### Finding the pressure that gives MgTe (P6_3mc) a chosen band gap

The aim here is to find the pressure that gives MgTe (P6_3mc) a band gap of 2.42 eV, within 0.04 eV. All runs use PBE, in VASP. Runs are available only at 0, 1.5, 3 and 4.5 GPa.

At 4.5 GPa, the first run gives 2.83 eV. Too high a result at the end of the range leaves only one direction open. The first run gave such a result. The next run therefore uses 1.5 GPa. It yields 2.52 eV. A straight line through the last two points crosses the target at about 0.5 GPa. The run at 0 GPa, the nearest setting, gives 2.34 eV. The settings 0 GPa and 1.5 GPa are neighbours. The target of 2.42 eV lies between their results. Neither result is within the tolerance. The closest is 0 GPa, with 2.34 eV. A straight line between the two results reaches the target at about 0.7 GPa.